**BN (R3m): volume per atom against pressure**

At which pressure does BN (R3m) have a volume per atom of 8.09 Å³, within 0.04 Å³? To be answered by LDA calculations in SIESTA. Runs are available only at 0, 1.5, 3 and 4.5 GPa.

Run 1, at 0 GPa: 8.42 Å³. Because pressure lowers the volume per atom, a value that is too high calls for a step toward 1.5 GPa. Run at 1.5 GPa: 8.16 Å³.

Continue further, to 3 GPa: 7.98 Å³. Between 1.5 GPa and 3 GPa, which are neighbours among the available settings, the result passes 8.09 Å³, but neither run is within tolerance. Best available: 1.5 GPa, 8.16 Å³. Estimated crossing by linear interpolation: about 2.1 GPa.

Run list, in order of execution:

| pressure (GPa) | volume per atom (Å³) |
|---|---|
| 0 | 8.42 |
| 1.5 | 8.16 |
| 3 | 7.98 |